Finding the pressure that gives Hg2PF (R3m) the wanted volume per atom

Goal: find the pressure at which the volume per atom of Hg2PF (R3m) is 22.1 Å³, give or take 0.3 Å³. The calculations are done with PBEsol in Quantum ESPRESSO. The available settings are 0, 1.5, 3, 4.5 and 6 GPa, and no others can be run.

The first run, at 0 GPa, gives 23.1 Å³. So far the result is too high. The physics helps here: pressure lowers the volume per atom. Following that, we go to 3 GPa, which gives 18.1 Å³. We now know the target is somewhere between 0 GPa and 3 GPa. A run at 1.5 GPa gives 22.2 Å³. That lands within the tolerance, so we are done after three runs. For reference, interpolation between the runs gives about 1.54 GPa for exactly 22.1 Å³.

Every run from the steps above, in order:

```
pressure (GPa)	volume per atom (Å³)
0	23.1
3	18.1
1.5	22.2
```